## Locating the biaxial strain in the (001) plane at which LuNi4Sn (F-43m) reaches the wanted volume per atom

We look for the biaxial strain in the (001) plane that gives LuNi4Sn (F-43m) a volume per atom of 14.205 Å³, to within 0.006 Å³, using CHGNet 0.3.0 in the chgnet package. The setup allows runs at 0, +0.5, +1 and +1.5 % and at no other settings.

Starting point 0 %. Result: 14.181 Å³. So far the value is too low, and stretching a crystal usually gives it more volume. This points to +0.5 % as the next setting. It gives 14.208 Å³. That is within the tolerance. The search takes two runs in total. Between the runs, interpolation places exactly 14.205 Å³ at roughly +0.444 %.